Our goal is a crystal with a c-axis lattice thermal conductivity at 300 K of 46 W/(m K), allowing 2 W/(m K) either way. There are 10 crystals of space group I-4m2 to choose from, and each calculation, done with PBEsol in GPAW 26.7.0, covers one of them. From earlier calculations we already know the transverse speed of sound of every candidate:

| candidate | transverse speed of sound (km/s) |
|---|---|
| Al3As2P | 3.5 |
| KLiCdTe2 | 1.3 |
| KLiZnTe2 | 1.6 |
| Al2InAs3 | 2.8 |
| Si4GeSn | 3.7 |
| AlGa2Sb3 | 2.4 |
| Al2GaAs3 | 3.1 |
| In2BP3 | 3.0 |
| TiSi2C3 | 4.9 |
| AlB2AsP2 | 5.1 |

This trend holds for crystals of space group I-4m2 in earlier results: a higher transverse speed of sound mostly comes with a higher c-axis lattice thermal conductivity at 300 K. It helps us decide which candidate to try.

As a first try we take AlGa2Sb3. The calculated c-axis lattice thermal conductivity at 300 K is 24 W/(m K). This is too low, so a crystal with a higher transverse speed of sound is chosen next: Al3As2P, with a transverse speed of sound of 3.5 km/s. It gives 34 W/(m K). A linear estimate from the last two results suggests a transverse speed of sound of roughly 4.8 km/s. We take TiSi2C3, whose transverse speed of sound of 4.9 km/s is nearest, and get 47 W/(m K). This crystal fits the target, and the search is done.